We look for a crystal among 11 crystals of three elements whose effective electron mass is 0.285 mₑ, to within 0.020 mₑ. Each candidate is calculated in turn, using r2SCAN in VASP. All calculations start from structures that LDA had already relaxed. The candidates and their minimum direct gaps, known from earlier calculations, are shown in the table below.

```
candidate  structure  minimum direct gap (eV)
Zr3HfO8         C222                     4.71
Al3P3N8          P-6                     0.81
SnC2O6          C222                     2.51
Si5PbN8           Pm                     2.13
BiSeI           Pnma                     1.84
SiTe2O6       P2_1/c                     4.18
ScTaO4         I-4m2                     3.53
K2SnCl6        Fm-3m                     2.81
Ga2AsP          P3m1                     1.13
Ga5AsP4          R3m                     1.79
Si2N2O        Cmc2_1                     5.69
```

Earlier results indicate a rule for crystals of three elements. Those with a larger minimum direct gap mostly show a larger effective electron mass. The search relies on this rule.

We start with ScTaO4. The calculation gives 0.508 mₑ. The value is above the target. The next candidate needs a smaller minimum direct gap. BiSeI has 1.84 eV and gives 0.282 mₑ. This crystal meets the requirement. The search ends after two runs.